The goal is a band gap of 3.517 eV for GaAl3N4 (Cm), give or take 0.008 eV. The question is what biaxial strain in the (001) plane gets there. We use PBEsol calculations in VASP 6.6.1 to find out. Runs were possible at a fixed set of settings only. These were -2.25, -1.5, -0.75 and 0 %.

A first calculation at 0 % gives 3.456 eV.

With -0.75 %, the value is 3.519 eV. This setting comes next because the first run, at one end of the range, gave a value that was too low. Only one side was left to try.

The target is reached, and the search ends after two runs.